Matching a desired maximum zone-centre phonon frequency without LO shift across crystals of four elements

Which of 12 crystals of four elements has a maximum zone-centre phonon frequency without LO shift of 329 cm⁻¹, within 20 cm⁻¹? The maximum zone-centre phonon frequency without LO shift is determined for one candidate at a time with the unnamed code using PBEsol.

The table below lists the volume per atom of each candidate, taken from earlier calculations.

| candidate | structure | volume per atom (Å³) |
|---|---|---|
| Rb4VGaF12 | P-3m1 | 17.136 |
| Y3Sc2GaN6 | C2/m | 12.573 |
| Al3Ga2InAs6 | P3m1 | 23.617 |
| Ti4HgPbC2 | P-6m2 | 14.773 |
| MgCd3Se2S2 | Cmm2 | 25.815 |
| SrCaZr2O6 | Fm-3m | 13.928 |
| ZrTaVN3 | P-6 | 10.837 |
| InFeAgPd | F-43m | 15.905 |
| In2BiSbTe4 | C2/m | 31.445 |
| Cs2Pb2Br3Cl3 | P-4m2 | 38.054 |
| Sr2TiFeO6 | P4/mmm | 11.306 |
| SrCaSbI | P4/mmm | 34.465 |

The choice of candidates was guided by earlier results for crystals of four elements, in which a larger volume per atom is mostly accompanied by a lower maximum zone-centre phonon frequency without LO shift.

Beginning with In2BiSbTe4, one obtains a maximum zone-centre phonon frequency without LO shift of 123 cm⁻¹.

As the result falls short of the target, the search turns to a crystal with a smaller volume per atom, namely Al3Ga2InAs6 (23.617 Å³), and obtains 372 cm⁻¹.

On a linear estimate from the two latest results, the target corresponds to a volume per atom of roughly 24.969 Å³, so MgCd3Se2S2 (25.815 Å³), the closest of those left, is calculated next and yields 325 cm⁻¹.

This crystal is therefore the one that was sought, and the search ended there.